Goal: among 10 crystals of space group P4/mmm, one with a linear thermal expansion coefficient at 300 K of 7.3 ×10⁻⁶/K, within 1.0 ×10⁻⁶/K. Candidates run one by one with PBEsol in VASP.

From earlier calculations, the candidates have the following Debye temperatures.

| candidate | elastic Debye temperature (K) |
|---|---|
| TaRh2Ir | 455 |
| K2IBr | 148 |
| PdRh | 399 |
| K4SeS | 213 |
| Al2RuOs | 469 |
| Zr2CN | 721 |
| Cs2HF | 163 |
| HfTiCN | 679 |
| Cd3SnSe4 | 239 |
| SrAuO2 | 319 |

The choice is guided by earlier results for crystals of space group P4/mmm: where the Debye temperature is higher, the linear thermal expansion coefficient at 300 K is mostly smaller.

K2IBr first: 44.6 ×10⁻⁶/K.

This is too high, so a crystal with a higher Debye temperature is taken next: HfTiCN, whose Debye temperature is 679 K. It gives 6.1 ×10⁻⁶/K.

The value lies below the target, and a candidate with a lower Debye temperature is taken: Al2RuOs (469 K), which gives 7.6 ×10⁻⁶/K.

This is the crystal sought, found after three runs.